# Tuning the in-plane stress of AlSb (zinc blende) through the biaxial strain in the (110) plane

At what biaxial strain in the (110) plane does the in-plane stress of AlSb (zinc blende) reach -3.258 GPa, within 0.300 GPa? Calculations with PBE+D3 in CP2K answer the question. Runs were possible at a fixed set of values, namely -3, -1.5, +1.5 and +3 %.

The search begins at -1.5 %, which gives -1.693 GPa.

So far the value is too high. Physics tells us that more stretching needs more tensile stress. That points the search toward -3 %. The run there gives -3.422 GPa.

The value falls within the tolerance. With two runs, the search is complete.

Interpolating between the calculated points gives about -2.86 % for exactly -3.258 GPa.